### Controlling the lattice parameter c of Sn2Pb3O7 (I4/mmm) with the pressure

The question is at which pressure the lattice parameter c of Sn2Pb3O7 (I4/mmm) reaches 20.27 Å, within 0.03 Å. I answered it with PBEsol calculations in VASP. Runs are restricted to the following settings: 0, 5, 10 and 15 GPa.

A first calculation at 10 GPa returns 20.42 Å. So far the value is too high. The next setting follows from the fact that pressure usually shortens the lattice parameters, which points to 15 GPa. Its result is 20.26 Å. With this result inside the tolerance, the search is complete after two runs. Interpolated, the exact target of 20.27 Å corresponds to about 14.69 GPa.